**Searching arsenic-doped crystals for a given maximum gap near the Fermi level**

We search 11 arsenic-doped crystals for a maximum gap near the Fermi level of 1.0 eV, allowing 0.1 eV. The candidates are calculated one after another with PBE, using VASP 6.6.1. From earlier calculations we know the change in volume per atom of each candidate. These values are collected below.

| candidate | crystal structure | defect | change in volume (%) |
|---|---|---|---|
| CdS | I-4m2 | As-doped, −0.5% biaxial strain in the (001) plane, cell of 32 atoms | 0.64 |
| BP | wurtzite | As-doped, cell of 36 atoms | 0.97 |
| AlIn2P3 | P3m1 | As-doped, cell of 24 atoms | 0.94 |
| CaS | R-3m | As-doped, +1.2% biaxial strain in the (111) plane, cell of 32 atoms | 0.15 |
| Mg2Zn4SeS5 | P3m1 | As-doped, cell of 36 atoms | 1.10 |
| AlP | zinc blende | As-doped, cell of 32 atoms | 0.74 |
| Si | Cmcm | As-doped, cell of 36 atoms | 0.30 |
| Si3Ge | R3m | As-doped, cell of 28 atoms | -0.35 |
| Zn5HgSe3S3 | P3m1 | As-doped, cell of 36 atoms | 0.58 |
| SiGe | Pmm2 | As-doped, cell of 32 atoms | 0.08 |
| Cd3SeS2 | P3m1 | As-doped, cell of 36 atoms | -0.18 |

The choice is guided by earlier results for arsenic-doped crystals, in which a larger change in volume per atom mostly comes with a larger maximum gap near the Fermi level. We begin with As-doped CdS. Its maximum gap near the Fermi level comes out as 0.7 eV. The result is below the target. We therefore turn to a crystal with a larger change in volume per atom, namely As-doped AlIn2P3 (0.94 %), and obtain 0.9 eV. No further crystals need to be checked, since this one is within the tolerance of the target.